### Pressure and the lattice parameter b of Na2HgGeO4 (Pmm2)

Question: at which pressure does the lattice parameter b of Na2HgGeO4 (Pmm2) reach 4.335 Å, within 0.002 Å? Answered by calculations with SevenNet-0+D3(BJ) in SevenNet 0.13.0. Given: calculations can be carried out at 0, 1.5, 3 and 4.5 GPa and at no intermediate or further setting.

At 3 GPa, the first run gives 4.350 Å.

The value so far is too high. Since pressure usually shortens the lattice parameters, the next setting is 4.5 GPa, on the side this indicates. It gives 4.336 Å. That meets the target of 4.335 Å within the tolerance, so no further run is needed.